**The Debye temperature of crystals of three elements and a search for a chosen value**

My aim was to find a crystal among 11 crystals of three elements with a Debye temperature of 158 K, allowing a deviation of 8 K. Each candidate was calculated separately with PBEsol+D3 in GPAW. The following table shows the mean nearest-neighbour distance of the candidates, as known from earlier calculations.

```
candidate,structure,mean nearest-neighbour distance (Å)
CsNa2Bi,Heusler,3.49
Ga2AsP,P-4m2,2.39
SiGeC6,P-4m2,1.70
In2BiAs,P-4m2,2.71
CsGeBr3,cubic perovskite,2.95
CsZnCl3,cubic perovskite,2.67
Mg3ZnSe4,P-43m,2.48
Cd3Te2Se,I-4m2,2.70
CsCdBr3,cubic perovskite,2.95
GaInP2,P-4m2,2.42
GaIn3P4,P-43m,2.44
```

For crystals of three elements, earlier results suggest that the Debye temperature is mostly lower when the mean nearest-neighbour distance is larger. I used this rule to pick candidates.

My first calculation was for CsGeBr3, with a result of 203 K. This was too high, so I chose a crystal with a larger mean nearest-neighbour distance next: CsNa2Bi, whose mean nearest-neighbour distance is 3.49 Å. It gave 151 K. I took this crystal as the answer, having made two runs.